This section describes a search over 10 crystals that contain barium. The target is a longitudinal speed of sound of 4.32 km/s, with a tolerance of 0.10 km/s, and each longitudinal speed of sound is computed with rigid-ion Morse in LAMMPS 22 Jul 2025, one candidate at a time.

The table below lists the mean atomic mass of each candidate, which is already known.

```
candidate,structure,mean atomic mass (u)
Ba3Ti2SnO9,P-3m1,51.4
BaSr4O5,Immm,56.8
BaSrGe2O6,P4/mmm,46.6
Ba4ZrTiSn2O12,I4/mmm,55.9
BaSrO2,P-6m2,64.2
BaSr2Ge3O9,P4/mmm,45.0
Ba4Si3GeO12,P1,44.9
BaCaZr2O6,Amm2,45.6
Ba2CaTi3O9,Cmmm,40.2
Ba2ZrGeO6,P4/mmm,53.5
```

In crystals that contain barium, as earlier results show, the longitudinal speed of sound mostly decreases as the mean atomic mass becomes higher. This served as our guide in the search.

1. For BaSrGe2O6, the first candidate, the calculated longitudinal speed of sound is 7.02 km/s.
2. The result is above the target. We therefore pick BaSrO2, whose mean atomic mass is higher at 64.2 u, and obtain 4.31 km/s.

This crystal therefore meets the requirement, which completes the search after two runs.